The task is to bring the density of Zr4WC5 (R-3m) to 8.216 g/cm³, within 0.020 g/cm³, by changing the biaxial strain in the (0001) plane. Each run is a PBEsol calculation in VASP. The available settings are -1, 0, +1 and +2 %. Runs at any other setting are not possible.

The first run, at −1 %, gives 8.436 g/cm³.

From physics we know that stretching a crystal usually lowers its density. The current value is too high, so we move to 0 %. The result is 8.324 g/cm³.

By a straight line through the last two runs, the target lies near +1.0 %. The nearest setting is +1 %. It yields 8.213 g/cm³.

The value matches 8.216 g/cm³ within the tolerance, and no further run is needed.